For Rb3AuGe4 (Pmmn), the question is what share of Rb replaced by Cs gives a formation energy of -0.290 eV/atom, within 0.002 eV/atom. Runs at different settings were calculated in Quantum ESPRESSO with PBEsol. It should be kept in mind that runs are possible only at 0, 16.7, 50, 83.3 and 100 %.

The value at 100 %, the first setting tried, is -0.296 eV/atom.

Since the first result was too low and it came from the setting at the very end of the range, the search had to move in the only direction left. This led to 50 %, which gave -0.272 eV/atom.

A linear estimate from the last two runs gives about 87 %. The next run is therefore made at 83.3 %, the nearest available setting, and gives -0.289 eV/atom.

Since this lies within the tolerance, no further runs are needed.

All of these runs are collected in the following table, in the order they were carried out.

```
share replaced (%)  formation energy (eV/atom)
100                                     -0.296
50                                      -0.272
83.3                                    -0.289
```